We wanted to find the pressure at which Al3InAs4 (P-43m) had a mean nearest-neighbour distance of 2.4498 Å, give or take 0.0030 Å. For that we ran LDA in CP2K 2026.2. Only the settings 0, 1.5, 3 and 6 GPa are admissible for the calculations.

We opened with a run at 0 GPa. It returned 2.4648 Å. At this point the value was too high. We knew that pressure usually brings the atoms closer together, so we moved to 1.5 GPa, which gave 2.4480 Å. That landed within the tolerance, which ended the search.